## Among crystals that contain silver: a crystal with a target formation energy

For 12 crystals that contain silver, a formation energy of −1.9249 eV/atom is sought, within 0.0800 eV/atom. One candidate at a time is calculated, using PBE in ABINIT 10.8.3. The candidates are listed below, with their known mean atomic mass.

```
candidate           mean atomic mass (u)
Rb3K3Ag2O2 (P-4m2)                    62
Ta2AgHO6 (R3)                         57
AlGaAg2O4 (P-3m1)                     47
Ag3Au (R-3m)                         130
NaAgCl2 (P3m1)                        50
CuAg2Sn (Heusler)                     99
NiAg (WC type)                        83
Ag2Cl3 (R-3c)                         64
Cs4AgF5 (C2/m)                        73
LiAgF2 (Pmn2_1)                       38
Ta3AgW4 (Pm)                         173
Ag4TeS (R-3m)                         99
```

Among crystals that contain silver, a higher mean atomic mass has mostly been found together with a higher formation energy. The choice of candidates is guided by this. First, CuAg2Sn is calculated. The result is 0.1107 eV/atom. The value is too high. The next candidate, LiAgF2, has a lower mean atomic mass (38 u). For it, −1.9225 eV/atom is obtained. With this crystal, the search is complete after two runs.